Pressure as a route to a target minimum direct gap in HfTiO4 (P-4m2)

For HfTiO4 (P-4m2), we seek the pressure at which the minimum direct gap comes to 4.040 eV within 0.005 eV, using HSE06 calculations in VASP. Structural relaxation preceded these calculations and used r2SCAN. Calculations are available only at 0, 3, 6 and 12 GPa, so the answer must be chosen from these settings.

In the first run, at 0 GPa, the value obtained is 3.984 eV. A value below the target at the extreme first setting leaves only the settings on one side. Of these, 6 GPa comes next and yields 4.037 eV. The result is within the tolerance, which ends the search after two runs.